**Locating, among boron-doped crystals that contain nitrogen, a crystal of given substitution energy**

Which of 15 boron-doped crystals that contain nitrogen reaches a substitution energy of 1.453 eV, within 0.100 eV? To answer this, I computed the substitution energy of one candidate at a time with MACE-MPA-0 in MACE 0.3.16.

The change in volume per atom of every candidate is known from earlier calculations and is given in the following table.

```
candidate  crystal structure                     defect  change in volume (%)
HfN              zinc blende  B-doped, cell of 32 atoms                   2.2
Si2GeN4                I-42d  B-doped, cell of 28 atoms                  -4.5
SiC2N4                 Pn-3m  B-doped, cell of 28 atoms                   1.0
Hf3CN2                 P-3m1  B-doped, cell of 24 atoms                   1.4
HfTiCN                  P4mm  B-doped, cell of 32 atoms                   1.3
Zr3HfN4                Pm-3m  B-doped, cell of 32 atoms                   0.9
Ti4CN                  I-4m2  B-doped, cell of 30 atoms                   1.1
ZrHfCN                   R3m  B-doped, cell of 28 atoms                   0.9
Hf2TiCN2                P3m1  B-doped, cell of 24 atoms                   0.9
Si2N2O                Cmc2_1  B-doped, cell of 30 atoms                  -3.4
Hf4C3N                  R-3m  B-doped, cell of 32 atoms                   1.0
Ti2N                I4_1/amd  B-doped, cell of 30 atoms                   1.1
TaCr3CN3                P3m1  B-doped, cell of 32 atoms                   0.0
ZrHfN2                    Pm  B-doped, cell of 24 atoms                   1.1
Zr2HfCN2               P-3m1  B-doped, cell of 24 atoms                   1.1
```

The choice of candidates was guided by earlier results for boron-doped crystals that contain nitrogen, in which a larger change in volume per atom was mostly accompanied by a higher substitution energy.

The search opened with B-doped HfTiCN, which yielded 3.053 eV. The result lies above the target, which calls for a smaller change in volume per atom. I took B-doped TaCr3CN3, at 0.0 %, and its calculation gave 0.275 eV. This is too low, so I turned to a crystal with a larger change in volume per atom: B-doped Ti2N, whose change in volume per atom is 1.1 %. It gave 3.108 eV. The value exceeds the target. I therefore chose a candidate with a smaller change in volume per atom, namely B-doped Zr3HfN4 (0.9 %), and obtained 1.452 eV. This agrees with 1.453 eV within the tolerance, so no further candidates needed to be examined.